# Biaxial strain in the (001) plane required for a given mean nearest-neighbour distance of AgAu2N (P4/mmm)

For AgAu2N (P4/mmm), the biaxial strain in the (001) plane is sought at which the mean nearest-neighbour distance equals 2.105 Å within 0.001 Å. All runs use PBEsol in VASP 6.6.1. The data cover the settings -1, -0.5, 0 and +0.5 % and no others.

The search begins at 0 %, with a result of 2.111 Å. So far the result is too high, and stretching a crystal usually moves its atoms apart. The search therefore moves to -1 %, which gives 2.099 Å. A straight line through the last two runs reaches the target at about -0.50 %. The nearest available setting is -0.5 %, which gives 2.105 Å. With that, the result lies within the tolerance, and the search stops after three runs.